CaClF (P4/nmm): setting the band gap by pressure

At which pressure does the band gap of CaClF (P4/nmm) reach 5.31 eV, within 0.01 eV? Calculations with LDA in Quantum ESPRESSO answer this. All crystal structures had been relaxed with PBEsol before these calculations. Runs are possible only at 0, 2.5, 5 and 10 GPa.

First run: 0 GPa, giving 5.37 eV. With the first run at a limit of the range and its value too high, the remaining choices all lie on one side. The run at 2.5 GPa yields 5.31 eV. The target of 5.31 eV is met within the tolerance, and the search is complete after two runs.